## Finding the strain along [010] under uniaxial stress that gives Ni2SiGe (P2_1/m) its target transverse strain

The question for Ni2SiGe (P2_1/m) is at which strain along [010] under uniaxial stress its transverse strain reaches 0.893 %, within 0.080 %. We are answering it with PBE calculations in VASP. The available settings are -2, -1, +1 and +2 %, and nothing in between can be run.

The first run, at -1 %, gives 0.390 %.

Our current value is too low, and a crystal that is stretched in one direction usually shrinks across it. That tells us which side to search, so the next setting was -2 %, giving 0.850 %. With that inside the tolerance, we can stop. The search used two runs altogether.